Finding the strain along [110] under uniaxial stress at which Sr2MnO4 (I4/mmm) has a desired volume per atom

The aim was to find the strain along [110] under uniaxial stress at which Sr2MnO4 (I4/mmm) attained a volume per atom of 13.217 Å³ within 0.020 Å³. Calculations were performed with PET-OMat-S in UPET. Only the settings -2, -1, 0, +1 and +2 % were available for the calculations.

A first calculation was performed at 0 % and yielded 13.375 Å³. The result was too high, so the next setting was taken on the side indicated by the relation that stretching a crystal usually gives it more volume. −1 % was then calculated, giving 13.298 Å³. Drawing a straight line through the last two points gave an estimate of about −2.1 %. The nearest available setting was −2 %, which gave 13.222 Å³. The result was accordingly accepted as matching the target of 13.217 Å³, and the search was stopped.